We search 15 crystals that contain zirconium for a shear modulus of 146.2 GPa within 5.0 GPa, running PET-OMat-S in UPET 0.3.1 for one candidate after another.

Known values of formation energy from earlier calculations are collected here for all candidates.

| candidate | formation energy (eV/atom) |
|---|---|
| ZrHfTiAlN (Amm2) | −0.9923 |
| ZrVSiC (R3m) | −0.5139 |
| Zr2Hf2C3N (R-3m) | −1.2153 |
| ZrVN2 (P3m1) | −1.3572 |
| ZrV2W3Si3 (Amm2) | −0.3269 |
| ZrFe6Ge4 (R-3m) | −0.2472 |
| ZrCu2PbTe4 (Pm) | −0.3956 |
| Zr3CN2 (Immm) | −1.5601 |
| Zr3Hf3C2N2 (R-3) | −1.0969 |
| Zr2NiPt (Amm2) | −0.7842 |
| Zr5C2N3 (P-6m2) | −0.9220 |
| ZrInCuBi (P4/nmm) | −0.1107 |
| ZrTi2N3 (C2/c) | −1.7450 |
| ZrHfTi2N4 (P2/m) | −1.7656 |
| ZrTiSiGe (Pm) | −0.7505 |

Previous results for crystals that contain zirconium show formation energy and shear modulus moving in opposite directions in most cases, with a higher formation energy usually paired with a lower shear modulus. This guides the selection.

The first candidate is ZrTi2N3, with a shear modulus of 131.1 GPa. Too low. The next candidate, ZrHfTi2N4, has a lower formation energy of −1.7656 eV/atom and gives 141.9 GPa. ZrHfTi2N4 gives 141.9 GPa, which meets the target of 146.2 GPa. In total this needed two runs.